### Crystals that contain nitrogen screened by minimum direct gap

Task: among 12 crystals that contain nitrogen, find one with a minimum direct gap of 2.47 eV (tolerance 0.10 eV). Method: PBEsol, in Quantum ESPRESSO 7.5, one candidate per run. The geometries used here come from a relaxation with LDA.

Candidates and their known mean atomic mass:

```
candidate	mean atomic mass (u)
TaNbN2 (Imm2)	75
Si3N4 (P6_3/m)	20
Y3InN4 (R-3m)	55
Y3AlN4 (R-3m)	44
Sc6InN7 (Immm)	34
Si2GeN4 (R3m)	26
YSc3In2N6 (C2/m)	45
Si3Ge3N8 (R3)	30
KLi2BN2 (I4/mmm)	15
Sc3GaIn2N6 (C2/m)	43
ScAlN2 (R-3m)	25
Si2GeN4 (P2_1/m)	26
```

In earlier results for crystals that contain nitrogen, the minimum direct gap is mostly smaller where the mean atomic mass is higher. This is used to select among the candidates.

First candidate: KLi2BN2, with a minimum direct gap of 4.00 eV.

Above the target, so the choice moves to a higher mean atomic mass. Sc6InN7 (34 u) gives 0.40 eV.

The last two results, joined by a straight line, place the target near a mean atomic mass of 23 u. ScAlN2, with 25 u, comes nearest and gives 2.49 eV.

This crystal is the one sought, and the search ends.